### Locating the biaxial strain in the (001) plane at which CdHgTeS (Pmm2) reached the desired mean nearest-neighbour distance

We sought the biaxial strain in the (001) plane at which CdHgTeS (Pmm2) had a mean nearest-neighbour distance of 2.6933 Å, within 0.0006 Å, and answered the question with PBE in GPAW. No settings other than -1, -0.5, 0, +0.5 and +1 % could be used for the runs.

Starting at 0 %, the calculation gave 2.6950 Å.

Because stretching a crystal usually moves its atoms apart, and the value up to this point was too high, -0.5 % was taken as the next setting. It yielded 2.6921 Å.

No setting met the tolerance. The target of 2.6933 Å fell between the results for the adjacent settings -0.5 % and 0 %, of which -0.5 % came closer with 2.6921 Å. Linear interpolation placed the target at about -0.29 %.